### Setting the density of HfN (rock salt) through adjustment of the pressure

The aim is to find the pressure at which the density of HfN (rock salt) reaches 14.37 g/cm³, to within 0.09 g/cm³. This is answered with PBE calculations in VASP 6.6.1. The available runs are restricted to 0, 5, 10 and 20 GPa.

Starting at 5 GPa yields 13.96 g/cm³. It is known that pressure raises the density. With the present value too low, the search therefore moves to 20 GPa, which returns 14.63 g/cm³.

The last two points, joined by a straight line, meet the target at around 14.2 GPa. Taking the nearest available setting, 10 GPa, the result is 14.19 g/cm³. Between the adjacent settings 10 GPa and 20 GPa the result crosses 14.37 g/cm³, but neither result is within tolerance, so no available setting qualifies. The closest is 10 GPa (14.19 g/cm³). Interpolating linearly between them gives an estimate of about 14.1 GPa.